This section determines the share of Pb replaced by Sr for which PbS (rock salt) attains a mean nearest-neighbour distance of 2.9515 Å, to within 0.0020 Å, using PBEsol calculations in Quantum ESPRESSO. The calculations are possible at the settings 0, 25, 50, 75 and 100 % and at no others.

The first calculation, at 50 %, gives 2.9613 Å.

The value lies above the target. Since one run alone does not indicate the direction to take, a second calculation is done at 0 %, which gives 2.9484 Å.

The runs at 0 % and 50 % fall on either side of the target, and so 25 %, lying between them, is chosen next. It yields 2.9561 Å.

Between the neighbouring settings 0 % and 25 %, the result passes through the target of 2.9515 Å, but neither setting itself lies within the tolerance. A straight line between their results suggests the target would be reached at about 10 %. The closest actual result is that of 0 %, namely 2.9484 Å.